Suppose we want a crystal with a surface energy of 2.8 J/m², give or take 0.1 J/m², among 15 films that contain copper. We calculate the surface energy of the candidates one by one with PBE, using SIESTA. The table below lists the mean nearest-neighbour distance for each candidate, taken from earlier calculations.

| candidate | crystal structure | film | mean nearest-neighbour distance (Å) |
|---|---|---|---|
| NiCuRu2(11-20) | R-3m | 7.8 Å | 2.5101 |
| CoCu2(001) | I4/mmm | 5.5 Å | 2.4939 |
| InCuO2(10-10) | R-3m | 5.7 Å | 1.8954 |
| LiCuPb(11-20) | P6_3/mmc | 7.0 Å | 2.7756 |
| GaCuSe2(110) | I-42d | 10.1 Å | 2.4301 |
| LiCuS(11-20) | P6_3/mmc | 5.8 Å | 2.3065 |
| ZnCuSe2(11-20) | R3m | 7.9 Å | 2.4035 |
| AlCu(110) | P4/mmm | 10.3 Å | 2.6046 |
| Zn2NiCu(110) | P4/mmm | 7.7 Å | 2.4867 |
| CuO(101) | P4_2/mmc | 5.0 Å | 1.8725 |
| Ba2CuO3(010) | Immm | 8.2 Å | 2.1745 |
| BaGaCu2(11-20) | R-3m | 8.7 Å | 2.6863 |
| NiCu(110) | P4/mmm | 14.0 Å | 2.4787 |
| TiNiCu(110) | I4mm | 8.9 Å | 2.4562 |
| Hf2Cu(001) | I4/mmm | 16.8 Å | 2.8276 |

Earlier results for films that contain copper show that those with a larger mean nearest-neighbour distance mostly have a higher surface energy. We used this to guide our choice of candidates.

The first candidate is InCuO2(10-10), and its surface energy comes out as 1.2 J/m². This is too low, so we next take a crystal with a larger mean nearest-neighbour distance: GaCuSe2(110), whose mean nearest-neighbour distance is 2.4301 Å. It gives 0.4 J/m². Against the rule of thumb, GaCuSe2(110) takes us further from the target. The mean nearest-neighbour distance is clearly not the whole story, but the search goes on. We need to bring the value up, so the next crystal should have a larger mean nearest-neighbour distance. We pick Hf2Cu(001) (2.8276 Å) and get 2.8 J/m². With this result the crystal meets the requirement, and the search stops.